**Adjusting share of Cd replaced by Ca to reach a chosen transverse speed of sound in CdO (rock salt)**

Goal: a transverse speed of sound of 4.00 km/s (within 0.10 km/s) for CdO (rock salt), to be reached by adjusting the share of Cd replaced by Ca. All runs used PBEsol in VASP 6.6.1. Settings available for the runs: 0, 25, 50, 75 and 100 %. Nothing in between could be run.

Started at 0 %. Result: 2.45 km/s.

The first run had used a setting at one end of the range, and its result was too low. Only settings on one side were left, so 25 % came next. It gave 2.90 km/s.

A straight line through the last two runs reached the target at about 86 %. The nearest available setting was 75 %, which gave 4.01 km/s.

The search ended here, since the result was inside the tolerance. Total: three runs.